At what strain along [110] under uniaxial stress does the minimum direct gap of GeO2 (rutile) reach 3.86 eV, within 0.01 eV? Calculations with B3LYP in the unnamed plane-wave code answer this. Before these calculations, each structure was relaxed with r2SCAN. Calculations can be done for -2, -1, 0, +1 and +2 % and for no other setting.

The first setting tried is 0 %. It yields 3.96 eV.

That is too high. One run does not show which way to go, so we try +1 %. This gives 3.90 eV.

By a linear estimate, the target lies at about +1.7 %. The closest available setting is +2 %, and it gives 3.84 eV.

No setting meets the target of 3.86 eV. The neighbouring settings +1 % and +2 % bracket it, but neither result is within the tolerance. The closer one is +2 %, with 3.84 eV. A straight line between the two results reaches 3.86 eV at about +1.7 %.